The aim is to find the thickness of a hydrogen-capped film with (10-10) faces that brings the ionisation energy of Ge (P6_3/mmc) to 4.40 eV, within 0.03 eV. This is done by a sequence of calculations with r2SCAN in the unnamed code. The settings open to calculation are restricted to 3.5, 6.9, 10.4 and 13.9 Å.

A value of 4.63 eV results from the first run, at 6.9 Å. The value obtained is too high. To establish which way to go, a further run is carried out at 10.4 Å, which yields 4.47 eV. A further step in the same direction is needed, and the run at 13.9 Å gives 4.39 eV. The target of 4.40 eV is reached at 13.9 Å, where 4.39 eV is found, and the search is concluded after three runs.